**Search among crystals of three elements for a target longitudinal speed of sound**

To find which of 12 crystals of three elements reaches a longitudinal speed of sound of 6.990 km/s within 0.200 km/s, we ran PBEsol calculations in VASP 6.6.1, one candidate at a time. The volume per atom of each candidate was already known from earlier calculations and is listed below.

| candidate | volume per atom (Å³) |
|---|---|
| BaCa3S4 (Pm-3m) | 25.24 |
| Al4As3P (P3m1) | 22.28 |
| GaAlN2 (R-3m) | 8.85 |
| Mg3TeSe2 (Cmc2_1) | 28.35 |
| Ba2SnO4 (I4/mmm) | 16.43 |
| MgSiN2 (P3m1) | 10.87 |
| Zn4Te3O (P-43m) | 23.06 |
| FeNi2Pt (Pmmm) | 11.94 |
| In2CdTe4 (I-4) | 34.51 |
| CsSrBr3 (cubic perovskite) | 41.14 |
| Y2AlN3 (Immm) | 12.53 |
| V6CoRh (Pm-3) | 12.64 |

Earlier results for crystals of three elements showed that those with a larger volume per atom mostly have a lower longitudinal speed of sound. This guided the choice of candidates. A first calculation for Y2AlN3 gave 7.600 km/s. This was too high, so a crystal with a larger volume per atom came next: Ba2SnO4, whose volume per atom is 16.43 Å³. It gave 5.225 km/s. From a linear estimate through the last two results, the target lay near a volume per atom of 13.53 Å³. Of the candidates left, V6CoRh came closest with 12.64 Å³. It gave 7.090 km/s. The result was within the tolerance, and the search ended with this crystal.